Problem: among 11 films with (010) faces, find one with an electron affinity within 0.10 eV of 4.38 eV. Method: r2SCAN, in VASP, calculating one candidate after another.

We start from known values. The band gap of each candidate has been calculated before, and the table shows the results.

| candidate | crystal structure | film | band gap (eV) |
|---|---|---|---|
| V2CdO6(010) | C2/m | 3.6 Å | 2.913 |
| ScAlN2(010) | Pna2_1 | 3.4 Å | 2.488 |
| GeSnSb2Te5(010) | Cm | 6.2 Å | 0.954 |
| Au2O3(010) | Fdd2 | 6.4 Å | 0.342 |
| Sr2PdO3(010) | Immm | 4.0 Å | 0.952 |
| Al2GaInN4(010) | Cm | 6.5 Å | 1.945 |
| Nb2O5(010) | Pmmn | 12.8 Å | 1.722 |
| CaCl2(010) | Pnnm | 6.5 Å | 6.040 |
| Ga2InAs3(010) | Imm2 | 18.7 Å | 0.930 |
| Si2N2O(010) | Cmc2_1 | 5.5 Å | 3.159 |
| GaIn2SbAs2(010) | Cm | 6.4 Å | 0.553 |

Earlier calculations on films with (010) faces show that the electron affinity mostly decreases as the band gap increases. This rule, which we apply only to films with (010) faces, guides the choice. Our first choice is Al2GaInN4(010), which gives 3.75 eV. Too low. We therefore choose GeSnSb2Te5(010), whose band gap is smaller (0.954 eV), and find 3.68 eV. Here the guide fails, since GeSnSb2Te5(010) moved away from the target. The band gap is only part of the story, so we keep searching. We are below the target, so we move to Au2O3(010), with a smaller band gap of 0.342 eV. Its result is 6.36 eV. Drawing a straight line through the last two points, we expect the target near a band gap of 0.794 eV. The closest remaining candidate is Ga2InAs3(010), at 0.930 eV, which yields 4.19 eV. Since the value is too low, we look for a smaller band gap. GaIn2SbAs2(010), at 0.553 eV, gives 4.44 eV. This crystal meets the requirement, and we stop here after five runs.